Which of 12 crystals of four elements has a formation energy of −2.92 eV/atom, within 0.10 eV/atom? The formation energy is calculated for one candidate at a time with PBEsol in SIESTA.

For each candidate, the volume per atom from earlier calculations is as follows.

| candidate | structure | volume per atom (Å³) |
|---|---|---|
| TaRe2WP4 | Amm2 | 14.4 |
| CaLi4CdSi2 | R-3m | 16.6 |
| YSc3InN5 | Cm | 12.2 |
| Ti3CoPd2Ge3 | Amm2 | 14.7 |
| ZnCoRuGe | F-43m | 12.5 |
| BaCaZr2O6 | P4/mmm | 14.2 |
| Cu5AuSn4Bi2 | Cm | 20.2 |
| BaSrRu2O6 | Pmma | 12.3 |
| Ba2LaNbO6 | P4/mmm | 16.4 |
| CaHfO2F2 | R3m | 12.1 |
| TiWPC | P-6m2 | 12.3 |
| Na4SrCS | P-6m2 | 23.2 |

In earlier results for crystals of four elements, those with a larger volume per atom mostly showed a higher formation energy. Candidates are chosen with this in mind. The first calculation, of Na4SrCS, yields 0.02 eV/atom. Too high, so the search turns to a smaller volume per atom, choosing Ba2LaNbO6 (16.4 Å³), which gives −2.98 eV/atom. The search ends here, as this crystal fulfils the requirement.